Calculations with PET-OMAD-S in UPET are used to identify, among 11 crystals that contain gallium, a crystal with a Young's modulus of 148.98 GPa, within 3.00 GPa. Candidates are taken one at a time.

Values of formation energy from earlier calculations are available for all candidates and are given below.

<table>
<tr><th>candidate</th><th>formation energy (eV/atom)</th></tr>
<tr><td>Ti2GaB (P6_3/mmc)</td><td>−0.441</td></tr>
<tr><td>Al2Ga2Sb3As (Pm)</td><td>−0.172</td></tr>
<tr><td>GaIr2Bi (P-6m2)</td><td>0.045</td></tr>
<tr><td>GaHgSe2 (R-3m)</td><td>−0.290</td></tr>
<tr><td>Al2Ga2SbAs3 (Pm)</td><td>−0.299</td></tr>
<tr><td>Ga3B2Sb2P3 (R3m)</td><td>0.020</td></tr>
<tr><td>Ga3SbAsP (Imm2)</td><td>−0.242</td></tr>
<tr><td>ScVGaAs (Pmn2_1)</td><td>−0.530</td></tr>
<tr><td>Al6GaBP8 (P-42m)</td><td>−0.459</td></tr>
<tr><td>Ga6AsPN4 (P3m1)</td><td>−0.286</td></tr>
<tr><td>Sc5GaN6 (P-6m2)</td><td>−1.667</td></tr>
</table>

The choice was guided by a trend found in earlier results for crystals that contain gallium: where the formation energy is higher, the Young's modulus is mostly lower.

1. Al2Ga2SbAs3 is calculated first and gives 87.18 GPa.
2. The value falls short of the target. The next candidate therefore has a lower formation energy: ScVGaAs, at −0.530 eV/atom, which gives 148.10 GPa.

This crystal is therefore the one sought.